Among 10 crystals that contain silicon, one with a minimum direct gap of 0.978 eV, to within 0.100 eV, is sought. Each candidate is calculated in turn with GFN1-xTB in tblite 0.8.0. Before these calculations, all structures had been relaxed with r2SCAN.

Below, each candidate is listed with its known mean atomic mass.

| candidate | mean atomic mass (u) |
|---|---|
| HfSi7C8 (R3m) | 29.45 |
| Y3Si6N11 (P4bm) | 29.47 |
| SiC (P6_3mc) | 20.05 |
| Si13Ge (Cm) | 31.27 |
| Si7Ge (R3m) | 33.65 |
| Si7SnC8 (P3m1) | 25.71 |
| Si4SnC5 (Imm2) | 29.11 |
| TiSi4C5 (Imm2) | 22.03 |
| Si6SnC7 (R3m) | 26.52 |
| Si7GeC8 (P3m1) | 22.83 |

Earlier results for crystals that contain silicon show that those with a higher mean atomic mass mostly have a smaller minimum direct gap. This trend guided the choice of candidates. The first candidate is Si4SnC5, with a minimum direct gap of 1.828 eV. The result exceeds the target. Si7Ge, whose mean atomic mass is higher at 33.65 u, follows and gives 0.994 eV. The crystal matches the target of 0.978 eV. The search ends after two runs.